Among 8 crystals with the wurtzite structure, a crystal is sought whose minimum direct gap equals 0.47 eV to within 0.10 eV. Candidates are calculated one after the other with HSE06+D3(BJ) in VASP 6.6.1. All values refer to crystal structures that had been relaxed with PBEsol in an earlier step.

Prior to the search, the mean atomic mass of each candidate is known. These values are given below.

| candidate | mean atomic mass (u) |
|---|---|
| BeTe | 68.3 |
| GaP | 50.3 |
| MgSe | 51.6 |
| BN | 12.4 |
| AlN | 20.5 |
| ZnO | 40.7 |
| MgO | 20.2 |
| InSb | 118.3 |

In earlier results for crystals with the wurtzite structure, the mean atomic mass and the minimum direct gap mostly move in opposite directions: a higher mean atomic mass goes with a smaller minimum direct gap. This is used to select candidates.

A first calculation for MgSe yields 3.65 eV.

With the value too high, BeTe is chosen next for its higher mean atomic mass of 68.3 u. Its result is 3.55 eV.

As the value exceeds the target, the next candidate is chosen with a higher mean atomic mass. This is InSb (118.3 u), which yields 0.45 eV.

This identifies the crystal sought, after three runs.